Selection among crystals that contain strontium by Young's modulus

The target is a Young's modulus of 73 GPa, with a tolerance of 3 GPa, and the candidates are 11 crystals that contain strontium. Their Young's modulus is calculated individually with PET-OMAD-S in UPET 0.3.1. The volume per atom of each candidate is known from earlier calculations and is listed in the following table.

```
candidate            volume per atom (Å³)
SrLi (CsCl type)                   36.469
SrPd (Cmcm)                        26.186
SrCaS2 (P4/mmm)                    24.599
SrAs2O6 (P-31m)                    12.716
Sr2CaSbN (P4/mmm)                  25.392
SrAgTeF (P4/nmm)                   21.878
Sr3SbP (Pmm2)                      39.731
Sr4TeS3 (Pm-3m)                    29.181
SrZnSbF (P4/nmm)                   21.129
Sr4Se3S (Pm-3m)                    28.966
SrPd2 (cubic Laves)                19.590
```

Earlier results for crystals that contain strontium show that those with a larger volume per atom mostly have a lower Young's modulus. This guides the choice of the next candidate.

The first calculation, for SrLi, yields a Young's modulus of 19 GPa. The value lies below the target. Choosing a smaller volume per atom, the next candidate is Sr2CaSbN at 25.392 Å³, giving 101 GPa. By a linear estimate, the target corresponds to a volume per atom of about 29.174 Å³. The candidate nearest to this, Sr4TeS3 at 29.181 Å³, yields 72 GPa. With this result the search among the crystals is complete, after three runs.